This search concerns VCu3Se4 (P-43m): which share of Se replaced by S gives a mean nearest-neighbour distance of 2.2509 Å, within 0.0050 Å? Each run is a PET-OMat-S calculation in UPET. The settings available for the runs are 0, 25, 50, 75 and 100 %, and no others.

First setting: 0 %. Result: 2.3868 Å. The value from the first run, made at the extreme setting, is too high. With only one direction left, we take 50 % next. The result is 2.2839 Å. A linear estimate based on the last two runs gives 66 %. Next is 75 %, the closest available setting, with a result of 2.2645 Å. Following a straight line through the two latest results, the target should lie near 93 %. The run at 100 %, the nearest setting, gives 2.2523 Å. That is within the tolerance, and the search ends after four runs.

Here is every run from the steps above, listed in the order we made them.

| share replaced (%) | mean nearest-neighbour distance (Å) |
|---|---|
| 0 | 2.3868 |
| 50 | 2.2839 |
| 75 | 2.2645 |
| 100 | 2.2523 |